Worked exercise: searching crystals with the Heusler structure that contain nickel for a given Young's modulus

The task is to find, among 10 crystals with the Heusler structure that contain nickel, a crystal with a Young's modulus of 166.6 GPa, within 3.0 GPa. The Young's modulus is computed for one candidate after another, using PBEsol in the unnamed code. For each candidate, the formation energy is known from earlier work. We list them here.

| candidate | formation energy (eV/atom) |
|---|---|
| MgNi2Sn | -0.296 |
| Ni2AgGe | -0.043 |
| MnGaNi2 | -0.278 |
| AlGaNi2 | -0.549 |
| Ni2AgSn | -0.086 |
| MgNi2Ge | -0.306 |
| AlNi2Mo | -0.199 |
| AlNi2W | -0.164 |
| TiAlNi2 | -0.642 |
| Al2NiAg | -0.294 |

We can use a trend found in earlier results for crystals with the Heusler structure that contain nickel. In these crystals, the Young's modulus is mostly lower where the formation energy is higher. That guides our choice.

1. Step 1: calculate Ni2AgSn. The result is 95.7 GPa.
2. The result falls short of the target. The next candidate should have a lower formation energy. We take MgNi2Ge, whose formation energy is -0.306 eV/atom, and obtain 121.9 GPa.
3. The last result lies below the target. We pick AlGaNi2, since its formation energy of -0.549 eV/atom is lower. Its result is 165.1 GPa.

The result agrees with the target 166.6 GPa within the tolerance. The search ends with this crystal after three runs.